# Crystals of space group Cmmm: a search by formation energy

Task: among 11 crystals of space group Cmmm, find one with a formation energy of −0.4904 eV/atom, within 0.0700 eV/atom. Each candidate is calculated in turn with PBEsol in the unnamed code. The table below gives the mean nearest-neighbour distance for each candidate. The values come from earlier calculations.

| candidate | mean nearest-neighbour distance (Å) |
|---|---|
| NbSbS4 | 2.4626 |
| Ba3Ti2TaO9 | 2.1510 |
| Co2NiRuSi8 | 2.3114 |
| Fe4TeSeO12 | 1.8749 |
| In3Ni2Au | 2.6476 |
| GaMoO4 | 1.9350 |
| Mn3CoIr2Ge6 | 2.4662 |
| BiPO4 | 1.8127 |
| ZrTaCo4Si4 | 2.3284 |
| RuWO4 | 1.9566 |
| Bi4TeSeO4 | 2.5263 |

Earlier results for crystals of space group Cmmm show that a larger mean nearest-neighbour distance mostly goes with a higher formation energy. We use this to choose. The calculation for Mn3CoIr2Ge6 comes first. It gives a formation energy of −0.1450 eV/atom. Above the target. The next candidate, ZrTaCo4Si4, has a smaller mean nearest-neighbour distance of 2.3284 Å. It gives −0.7306 eV/atom. The result is below the target. We pick a crystal with a larger mean nearest-neighbour distance. This is NbSbS4, at 2.4626 Å. It gives −0.4865 eV/atom. This is the crystal we were looking for.